### Which value of the shear strain between [001] and [100] gives Si3Sn (P-4m2) the wanted mean nearest-neighbour distance

We sought the shear strain between [001] and [100] at which the mean nearest-neighbour distance of Si3Sn (P-4m2) reaches 2.419 Å, within 0.001 Å. The mean nearest-neighbour distance was calculated with PBEsol in ABINIT. Only 0, +1.2, +2.4 and +3.6 % are available as settings for the runs.

We started at 0 %. This gives 2.432 Å.
The result of the first run was too high. That run used a setting at the end of the range, so only one side was left to search. With +2.4 %, the value was 2.424 Å.
A straight line through the last two runs reaches the target at about +3.9 %. The nearest available setting is +3.6 %, which gives 2.419 Å.
The target was 2.419 Å, and this result is within the tolerance. The search ended after three runs.